**Identifying a crystal with a specified mean nearest-neighbour distance among crystals that contain rhodium**

The mean nearest-neighbour distance of 13 crystals that contain rhodium is calculated one candidate after another with PET-OMat-S in UPET 0.3.1, until one is within 0.010 Å of 2.791 Å.

The mean atomic mass of each candidate is already known and is listed below.

```
candidate	mean atomic mass (u)
Mn2PdRh (P4/mmm)	79.80
Zr2Rh (I4/mcm)	95.12
Ti4Al7Rh (Pmmm)	40.27
TaNbRh6 (P4/mmm)	111.41
HfRh3 (Cu3Au type)	121.81
Ti3NiRh2 (P-3m1)	68.02
InRh (CsCl type)	108.86
Al4Ni3Rh (P4/mmm)	48.36
Co5RhMo2 (Amm2)	73.68
BaSrRhO4 (I4mm)	55.98
Al3Cu2Rh (P4/mmm)	51.82
RhRu (C2/m)	101.99
AlRhRu (I4mm)	76.99
```

For crystals that contain rhodium, earlier results indicate that the mean nearest-neighbour distance is mostly larger when the mean atomic mass is higher. This rule guided the next choice.

Starting with BaSrRhO4, the calculated mean nearest-neighbour distance is 2.190 Å. The value is under the target. Next is HfRh3, whose mean atomic mass is higher, at 121.81 u. The result is 2.785 Å. The search ends here, as this crystal fits the target. In total, two runs were made.